## Worked example: the share of Zn replaced by Cd at which MgZn2O3 (Cm) reaches a given density

Here the share of Zn replaced by Cd is varied until the density of MgZn2O3 (Cm) lies within 0.04 g/cm³ of 5.43 g/cm³. Every run uses PBE+D3 and the program SIESTA 5.4.2. Runs are available at 0, 25, 50, 75 and 100 % only, so the answer must be sought among these settings.

Starting at 75 %, the result is 5.30 g/cm³.

The result falls short of the target, and one run gives no sense of direction, so the next trial is at 100 %. It returns 5.45 g/cm³.

We are within the tolerance, so the search is complete.